SiGeSn2 (Pmm2): adjusting biaxial strain in the (001) plane to reach a target density

Target: a density of 5.006 g/cm³ for SiGeSn2 (Pmm2), with a tolerance of 0.006 g/cm³. The setting to vary is the biaxial strain in the (001) plane, and the calculations use PBEsol in VASP. We can only run the calculations at -0.75, 0, +0.75 and +1.5 %.

The search opens with a run at +0.75 %, which gives 5.045 g/cm³. So far the result is too high. We know that stretching a crystal usually lowers its density, so the next run uses +1.5 %. It gives 5.006 g/cm³. This is close enough to 5.006 g/cm³: 5.006 g/cm³ at +1.5 %, found in two runs.